**Exercise: the share of Ge replaced by Sb that gives CaSiGe (R3m) a chosen lattice parameter c**

At what share of Ge replaced by Sb is the lattice parameter c of CaSiGe (R3m) equal to 15.945 Å, within 0.009 Å? We answer with PET-MAD-S 1.6 runs in UPET. Runs are possible only at 0, 6.25, 12.5 and 25 %.

Run 1, at 0 %, gives 15.854 Å.

Since the first run sat at the end of the range and came out too low, the search can move in one direction only. Step: 12.5 %, giving 15.950 Å. Close enough to 15.945 Å, within the tolerance. Done.